Locating the pressure that yields a desired lattice parameter b for BaZrAl2O6 (P2_1/c)

For BaZrAl2O6 (P2_1/c), we vary the pressure until the lattice parameter b matches 5.128 Å to within 0.006 Å, calculated with PET-OMat-S in UPET. Only the settings 0, 2.5, 5 and 10 GPa are admissible for the calculations.

A first calculation at 2.5 GPa returns 5.211 Å. The value obtained so far is too high. It is known that pressure usually shortens the lattice parameters, so the search moves to 10 GPa and obtains 5.124 Å. The search is complete after two runs, since this value matches the target within the tolerance.